**Identifying a crystal with a target mean nearest-neighbour distance among crystals that contain rhenium**

We sought, among 9 crystals that contain rhenium, a crystal with a mean nearest-neighbour distance of 2.600 Å to within 0.020 Å. Candidates were calculated one after another with PBEsol using Quantum ESPRESSO. The mean atomic mass of each candidate is already known and is listed below.

```
candidate         mean atomic mass (u)
V2ReW (Heusler)                    118
CoRe2B2 (P4/mbm)                    91
OsRe (Pmma)                        188
AlRe3 (Fm-3m)                      146
MgRe4O8 (R-3m)                      69
Cd2ReC2 (Imm2)                      87
Li4ReO4 (I4/m)                      31
NbReW (Cmmm)                       154
VRe (CsCl type)                    119
```

Among crystals that contain rhenium, a higher mean atomic mass has mostly been found together with a larger mean nearest-neighbour distance in earlier results, and the selection of candidates was guided accordingly. The calculation for Li4ReO4, taken first, gives 1.892 Å. As the result falls short of the target, we turned to a crystal with a higher mean atomic mass, namely AlRe3 (146 u), which yields 2.648 Å. The value lies above the target. The next candidate, VRe, has a lower mean atomic mass of 119 u and gives 2.602 Å. The result lies within the tolerance, and this crystal is therefore the one sought.